The aim was to identify the share of Br replaced by I at which K2PtBr4 (P4/mmm) has a maximum zone-centre vibration frequency of 221.43 cm⁻¹, within 2.00 cm⁻¹. To this end, MACE-MPA-0+D3(BJ) calculations were carried out with MACE. The available settings are restricted to 25, 50, 75 and 100 %.

At 75 %, a value of 204.93 cm⁻¹ was obtained. The first result is below the target, so a second point at 25 % was calculated to find the direction of change. A value of 226.91 cm⁻¹ was obtained. As the results at 25 % and 75 % enclose the target, the next calculation was carried out at 50 %, which gave 220.49 cm⁻¹. The deviation from the target of 221.43 cm⁻¹ is smaller than the tolerance, and the search was stopped at this point.